### Searching among crystals of space group P6_3/mmc for a crystal with a chosen volume per atom

The aim is to find which of 11 crystals of space group P6_3/mmc has a volume per atom of 11.64 Å³, within 0.50 Å³, calculating one candidate at a time with PBEsol in VASP. For all candidates the mean atomic mass is known in advance, as the table shows.

```
candidate	mean atomic mass (u)
CuAu2	152.50
Nb2InC	78.16
BaCO3	39.47
Li2HgPb	105.42
Ti3AlN2	33.10
BaZrS3	64.95
TiAlO3	24.57
SrAgAs	90.14
Hf2Al3C4	54.00
MgAgN	48.73
SrCuSb	90.98
```

For crystals of space group P6_3/mmc, earlier results indicate that volume per atom is mostly larger where mean atomic mass is higher. The search uses this to pick candidates. The first candidate is CuAu2, with a volume per atom of 15.33 Å³. Too high. Next is Li2HgPb, whose mean atomic mass of 105.42 u is lower, with a result of 22.85 Å³. This moved away from the target. Clearly mean atomic mass is not the only factor, as Li2HgPb shows, and the search continues. Since the result is too high, Ti3AlN2 is chosen next for its lower mean atomic mass of 33.10 u, and it gives 11.68 Å³. Being within the tolerance, this crystal concludes the search.